Using PBE in CP2K, we look for the biaxial strain in the (0001) plane at which W2Te3Se (P3m1) has a minimum direct gap of 1.12 eV, give or take 0.01 eV. For the structures, we relied on a prior relaxation with rev-vdW-DF2. The workflow supports runs at -2.4, -1.6, -0.8 and 0 % and at no other settings.

At 0 %, the first run gives 0.84 eV. A first run at the outermost setting gave a value that was too low. The only way to go from there is toward the other end, so we tried -0.8 % next and got 0.93 eV. Following a straight line through the last two runs, the target falls at about -2.49 %. So the next run is at -2.4 %, the nearest available setting, giving 1.12 eV. With that, the result is within the tolerance and the search is done.

All of the runs mentioned above are gathered in the following table, in the order they were made.

```json
[
  {"strain (%)": 0, "minimum direct gap (eV)": 0.84},
  {"strain (%)": -0.8, "minimum direct gap (eV)": 0.93},
  {"strain (%)": -2.4, "minimum direct gap (eV)": 1.12}
]
```